# Which of the crystals that contain phosphorus meets the band gap requirement

Among 15 crystals that contain phosphorus, we look for one whose band gap equals 1.05 eV within 0.06 eV. GPAW calculates the band gap at the HSE06@PBE level for one candidate at a time. The crystal structures come from an earlier relaxation with PBE.

Below, the table shows the mean atomic mass already available for all candidates.

```
candidate     structure  mean atomic mass (u)
Al4In3As6P           Cm                 66.64
Ga2In3As2P3        Imm2                 72.67
GaAlP2            P-4m2                 39.66
BaZnPF           P4/nmm                 63.17
Al5BP6               Cm                 27.63
Al8As5P3             Cm                 42.71
Zn3P2          P4_2/nmc                 51.62
Al4Ga2InAs6P         Cm                 60.19
Al4SbAs2P            Pm                 51.31
Al5GaSb3As2P         Pm                 62.56
K2CdPbSbP            Pm                 91.76
AlGa7As5P3           Cm                 61.41
Ga5InAs3P3         P3m1                 65.09
Al3Ga2As3P2          Cm                 50.71
Li3PO4           Pmn2_1                 14.47
```

Within crystals that contain phosphorus, a higher mean atomic mass mostly means a smaller band gap, as earlier results show. This trend steers the selection.

We start with Al5BP6, which gives 1.84 eV.

That is too high, so the next candidate has a higher mean atomic mass: GaAlP2, at 39.66 u. It gives 2.31 eV.

GaAlP2 breaks the rule of thumb and moves the value away from the target. Other factors besides mean atomic mass clearly matter, so the search proceeds. To bring the value down, we pick a crystal with a higher mean atomic mass, Zn3P2 at 51.62 u. It gives 1.02 eV.

That value meets the target, which identifies this crystal and ends the search.